The lattice parameter c of NbBiC2 (P6_3mc) is to be brought to 13.997 Å, within 0.020 Å, by adjusting the pressure. All runs use PBE+D3(BJ) in GPAW. The runs were restricted to 0, 0.5, 1 and 2 GPa, and no other settings can be evaluated.

At 0 GPa, the initial calculation yields 14.196 Å. At this stage the result is too high. It is known that pressure usually shortens the lattice parameters. The search therefore moves to 0.5 GPa, where the value is 14.092 Å. From the last two runs, a linear estimate puts the target at approximately 0.96 GPa. The nearest setting that can be used is 1 GPa, which gives 14.003 Å. The target is thereby reached within the tolerance, which ends the search after a total of three runs.